At which pressure does the minimum direct gap of NaTlO2 (R-3m) reach 2.660 eV, within 0.009 eV? Calculations with PBE0@PBE in GPAW 26.7.0 answer this. The structures were relaxed beforehand with PBEsol. The choice is limited to 0, 1.5, 3 and 4.5 GPa, since runs are possible only there.

The first result, at 0 GPa, is 2.540 eV. Too low at the end of the range: the first run leaves only one side to search. Running 3 GPa next gives 2.665 eV. This is within the tolerance, so the search ends after two runs.